## Finding the biaxial strain in the (0001) plane that gives In2S3 (R-3m) the wanted band gap

We want to find the biaxial strain in the (0001) plane at which In2S3 (R-3m) has a band gap of 0.24 eV, within 0.01 eV. The runs are done with LDA in FLEUR MaX-R8.1. Before the calculations, all structures were relaxed with a different method, PBE+D3(BJ). Keep in mind that calculations are available only at -1.5, -0.75, 0, +0.75 and +1.5 %, so the answer has to be one of these settings.

Starting at 0 %, we find 0.31 eV. Since the result lies above the target and a single run shows no trend, we add a run at -0.75 %. It gives 0.35 eV. A straight line through the last two runs reaches the target at about +1.31 %. The nearest available setting is +1.5 %, which gives 0.24 eV. This meets the target of 0.24 eV within the tolerance, so no further runs are needed.